The pressure at which LaIr3 (R-3m) attains a lattice parameter a of 5.2617 Å, within 0.0060 Å, is sought through calculations with LDA in VASP 6.6.1. Values exist only at 0, 4, 8, 12 and 16 GPa, with no intermediate settings.

The search starts at 0 GPa, with 5.3248 Å.

It is known that pressure usually shortens the lattice parameters. As the value obtained so far is too high, 8 GPa is chosen next and yields 5.2632 Å.

The target of 5.2617 Å is thus met within the tolerance.